### Finding the pressure that gives BaTiSO2 (P4/mmm) a chosen band gap

For BaTiSO2 (P4/mmm), I searched for the pressure that gives a band gap of 0.783 eV within 0.004 eV, using calculations with r2SCAN+rVV10 in VASP. The crystal structures used here had already been relaxed with PBEsol. The settings available to me were 0, 2.5, 5 and 7.5 GPa, and no others.

At 0 GPa, where I began, the value came out as 0.810 eV. Since I had started at one end of the range and the result was too high, I could only move in one direction. I chose 5 GPa next, and it gave 0.752 eV.

From a linear estimate based on the last two runs, the target should be at about 2.3 GPa. I ran the closest available setting, 2.5 GPa, and got 0.781 eV. Because this result is within the tolerance of the target, I did not need any further runs.